The question was which of 11 crystals that contain zinc had a Young's modulus of 88.85 GPa, within 7.00 GPa. The Young's modulus was calculated for one candidate at a time with rigid-ion Morse in LAMMPS.

For each candidate, the volume per atom from earlier calculations is collected in the table below.

```
candidate	structure	volume per atom (Å³)
ZnO	P6_3mc	11.652
Zn4SiSnO8	I-4	12.378
MgZnAl4O8	Cm	9.584
TiZnO3	C2/m	11.426
Mg3ZnCoO5	Imm2	9.436
ZnNiO2	Cm	11.767
MgZnO2	Pmc2_1	11.849
Zn4SiGeSn2O12	R3	10.040
MgZn2SiO5	P4/nmm	10.495
ZnNi3O4	Pm-3m	9.159
CaZn2O3	I-4m2	13.584
```

Earlier results for crystals that contain zinc showed that those with a larger volume per atom mostly had a lower Young's modulus, and this guided the choice of candidates.

The first candidate was Zn4SiGeSn2O12, whose Young's modulus came out as 263.73 GPa. As the result lay above the target, Zn4SiSnO8 was taken next for its larger volume per atom of 12.378 Å³, and it gave 90.95 GPa. This crystal met the target within the tolerance, which concluded the search after two runs.